### Finding the biaxial strain in the (0001) plane that gives In2SeS (P-6m2) a chosen band gap

For In2SeS (P-6m2), the question is which biaxial strain in the (0001) plane brings the band gap to 0.196 eV within 0.030 eV. Calculations with PBE+D3(BJ) in CP2K 2026.2 were used to find out. Because the available runs cover just -1.5, -0.75, 0, +0.75 and +1.5 %, the question can only be answered to the resolution of these settings.

I started at 0 %, which gives 0.428 eV. The result is too high, and a second point is needed to know which way to go. At -1.5 % the value is 0.690 eV.

The last two runs, joined by a straight line, point to about +1.33 %. At +1.5 %, the closest setting to that, the value is 0.178 eV. This lies close enough to the target of 0.196 eV, and the search was therefore stopped after three runs.

A summary of each run, in the sequence in which they were made, is given in the table below.

| strain (%) | band gap (eV) |
|---|---|
| 0 | 0.428 |
| -1.5 | 0.690 |
| 1.5 | 0.178 |